Below, 11 crystals that contain aluminium are examined one at a time until one has a transverse speed of sound within 0.07 km/s of 2.59 km/s. Each transverse speed of sound is calculated with SevenNet-l3i5 in SevenNet 0.13.0. Each candidate's mean atomic mass is known in advance and appears in the table below.

| candidate | structure | mean atomic mass (u) |
|---|---|---|
| Ti3Al2Mo3C4 | P3m1 | 44.45 |
| AlB2Sb3 | Imm2 | 68.98 |
| RbAlSiO4 | P6_3 | 29.22 |
| AlGa4AsP4 | R3m | 50.47 |
| AlN | rock salt | 20.49 |
| Al2SbAs | R3m | 62.66 |
| YAlGa2O6 | R3 | 35.13 |
| Al2Ga4As3P3 | P3m1 | 54.21 |
| Al3NiPt | P3m1 | 66.94 |
| Y6Al2C | Fm-3m | 66.60 |
| ScAlSb2 | P4/mmm | 78.86 |

Earlier results for crystals that contain aluminium show that those with a higher mean atomic mass mostly have a lower transverse speed of sound. This guides the choice of the next candidate. The first candidate is AlN, whose transverse speed of sound comes out at 6.59 km/s. The value is too high, which points to a higher mean atomic mass. The next choice, ScAlSb2 at 78.86 u, yields 1.78 km/s. A straight line through the two latest results meets the target at a mean atomic mass of about 69.03 u, so the next candidate is AlB2Sb3, at 68.98 u. It yields 2.57 km/s. That matches the target of 2.59 km/s, so this crystal is the one sought.